For TiAu (CsCl type), the aim is to find the pressure at which the maximum atomic spin moment becomes 0.38 μB, within 0.01 μB. This was done with PBEsol, using VASP. I should say that runs are possible at 0, 2.5, 5 and 7.5 GPa and at nothing in between.

The first run, at 0 GPa, gave 0.51 μB. The first run was at one end of the available settings, and its result came out too high. That leaves only the settings on one side, so the next run used 5 GPa, which gives 0.38 μB. This result is close enough to 0.38 μB, so no further runs are needed. The search took two runs in total.